**Biaxial strain in its plane needed for the target band gap of Ge2TeSe (single layer)**

At which biaxial strain in its plane does the band gap of Ge2TeSe (single layer) come to 1.033 eV, within 0.005 eV? We answer this with HSE06@PBE calculations in GPAW. The crystal structures were relaxed beforehand with r2SCAN+rVV10. The available settings are limited to 0, +0.5, +1 and +2 %.

The first result, at 0 %, is 0.968 eV. Result of the first run: too low, at the end of the range of settings. The search therefore continues on the one remaining side, with +0.5 %, which gives 1.022 eV. The change went the right way but not far enough. Moving on to +2 % gives 1.113 eV.

With the target between +0.5 % and +2 %, the next run is at +1 %, which gives 1.035 eV. This is close enough to the target, and the search ends after four runs. By interpolation, the value would be exactly 1.033 eV at about +0.923 %.